Setting the minimum direct gap of GaInP2 (R3m) by pressure

Task: find the pressure at which the minimum direct gap of GaInP2 (R3m) reaches 0.660 eV, within 0.010 eV. Calculations use PBEsol in VASP. Runs are possible at 0, 1.5, 3 and 4.5 GPa only.

We begin at 1.5 GPa and get 0.749 eV. Too high, and one point cannot show the trend. Second run at 4.5 GPa: 0.906 eV. By a straight line through the last two results, the target lies at about -0.2 GPa. Closest setting: 0 GPa. It gives 0.659 eV. The result is close enough to 0.660 eV. The search ends here, after three runs.